This page records a search among 16 crystals that contain magnesium for a maximum zone-centre phonon frequency without LO shift of 650.5 cm⁻¹ (tolerance 20.0 cm⁻¹). Each candidate was calculated individually with r2SCAN as implemented in the unnamed code.

The table below gives, for each candidate, the bulk modulus obtained in earlier calculations.

| candidate | structure | bulk modulus (GPa) |
|---|---|---|
| Mg3Zn2Hg3Se8 | Cmm2 | 53.15 |
| MgZnO2 | Cmmm | 126.14 |
| Mg2SiGeO6 | R3 | 199.24 |
| MgS | rock salt | 79.86 |
| Mg3P2 | P-3m1 | 65.69 |
| Mg2Sn | antifluorite | 46.04 |
| MgZnSe2 | P3m1 | 56.10 |
| Mg3Bi2 | P-3m1 | 40.91 |
| Mg3ZnO4 | Pm-3m | 173.00 |
| Mg2SnO4 | Imma | 146.51 |
| CaMgHf2P4 | P4/mmm | 103.46 |
| Mg2AsH | P4/mmm | 64.57 |
| Mg5ZnSe6 | P4/mmm | 68.03 |
| Mg2GaAgSe4 | I-42m | 52.87 |
| LaMg | CsCl type | 34.23 |
| Mg3Sb2 | P-3m1 | 46.06 |

For crystals that contain magnesium, earlier results indicate that the maximum zone-centre phonon frequency without LO shift is mostly higher where the bulk modulus is higher. The choice of candidates follows this tendency.

1. A first calculation on MgZnO2 yields 601.5 cm⁻¹.
2. To raise the result, a candidate with a higher bulk modulus is needed. Mg2SnO4, at 146.51 GPa, gives 656.0 cm⁻¹.

The search ends with Mg2SnO4, whose value of 656.0 cm⁻¹ meets the target. In total, two runs were needed.